### The minimum direct gap of GaBiO3 (R3c) as a function of biaxial strain in the (0001) plane

At what biaxial strain in the (0001) plane does the minimum direct gap of GaBiO3 (R3c) reach 5.41 eV within 0.01 eV? Runs with GLLB-SC in GPAW 26.7.0 settle this. Geometries come from a separate, earlier relaxation with PBEsol. Calculations are available only at -2.25, -1.5, -0.75 and 0 %, so the answer must be chosen from these settings.

Starting at 0 % gives 5.22 eV.

A value below the target at the extreme first setting leaves only the settings on one side. Of these, -0.75 % comes next and yields 5.29 eV.

The last two points, joined by a straight line, meet the target at roughly -2.04 %. The closest available setting is -2.25 %, with a result of 5.41 eV.

This agrees with the target of 5.41 eV within the tolerance, so the search ends after three runs.

The following table summarizes every run in the sequence in which it was carried out.

<table>
<tr><th>strain (%)</th><th>minimum direct gap (eV)</th></tr>
<tr><td>0</td><td>5.22</td></tr>
<tr><td>-0.75</td><td>5.29</td></tr>
<tr><td>-2.25</td><td>5.41</td></tr>
</table>